# Selecting from crystals of space group R3m by elastic constant C44

Which of 10 crystals of space group R3m has an elastic constant C44 of 139.6 GPa, within 2.0 GPa? We calculate the elastic constant C44 for one candidate at a time, with PET-OMAD-S in UPET. The table below shows the mean nearest-neighbour distance for each candidate, taken from earlier calculations.

<table>
<tr><th>candidate</th><th>mean nearest-neighbour distance (Å)</th></tr>
<tr><td>Al5B2P7</td><td>2.192</td></tr>
<tr><td>Mg2BeCd2Te5</td><td>2.683</td></tr>
<tr><td>Al4InSb5</td><td>2.677</td></tr>
<tr><td>AlBAs2</td><td>2.179</td></tr>
<tr><td>ScAgSeS</td><td>2.639</td></tr>
<tr><td>Ga5Sb4P</td><td>2.552</td></tr>
<tr><td>SnPb4Te4Se</td><td>3.150</td></tr>
<tr><td>W2Si3C5</td><td>1.925</td></tr>
<tr><td>Si4GePbN8</td><td>1.886</td></tr>
<tr><td>Zn3Al2Pt3</td><td>2.490</td></tr>
</table>

For crystals of space group R3m, earlier results link the two properties: when the mean nearest-neighbour distance is larger, the elastic constant C44 is mostly lower. We choose candidates with this in mind. Candidate one is Al4InSb5. The calculation gives 23.4 GPa. The result lies below the target. The next candidate needs a smaller mean nearest-neighbour distance. We take Si4GePbN8 (1.886 Å) and get 138.9 GPa. This is within the tolerance of the target, and the search stops after two runs.